At which pressure does the lattice parameter b of Zr2HfTiO8 (Pmm2) come to 4.9330 Å, within 0.0030 Å? This is determined from LDA calculations carried out in SIESTA. The available runs are restricted to 0, 3, 6 and 12 GPa, and no intermediate settings can be computed.

The first run, at 0 GPa, gives 4.9615 Å. The current value is too high. It is known that pressure usually shortens the lattice parameters. The search therefore moves to 6 GPa, which yields 4.9269 Å. With the target between the values obtained at 0 GPa and 6 GPa, the next calculation is made at 3 GPa, yielding 4.9436 Å. The target, 4.9330 Å, lies between the results for 3 GPa and 6 GPa, which are neighbouring settings, but neither result is within the tolerance. The closest is 6 GPa, with 4.9269 Å. A linear interpolation between the two results reaches the target at about 4.9 GPa.